### Which of the crystals of space group P-6m2 has the minimum direct gap we want

Among 13 crystals of space group P-6m2, I searched for one with a minimum direct gap of 0.96 eV, within 0.09 eV. The calculations used r2SCAN+D4 in VASP, one candidate per run.

From earlier calculations we have the volume per atom for each candidate:

```
candidate	volume per atom (Å³)
CsCdCO3F	15.65
In2SeS	28.29
GaBAsN	16.15
RbCdCO3F	14.54
NaCdCO3F	13.01
AlB3N4	10.71
InSe	29.81
LiAl2AgO4	10.26
Al2CuAgO4	10.35
Al2AgAuO4	10.96
KCdCO3F	13.88
Al2SeS	23.40
InTe	36.30
```

For crystals of space group P-6m2, earlier results link the two properties in opposite directions. Those with a larger volume per atom mostly have a smaller minimum direct gap. I picked candidates on that basis. The search began with AlB3N4. That gives 3.09 eV. The result is above the target. I moved to a crystal with a larger volume per atom, InSe with 29.81 Å³. It comes out at 0.84 eV. From the last two runs, a linear estimate gives a volume per atom of roughly 28.79 Å³. In2SeS has 28.29 Å³, the nearest of those left. The result is 1.01 eV. So this is the crystal that meets 0.96 eV.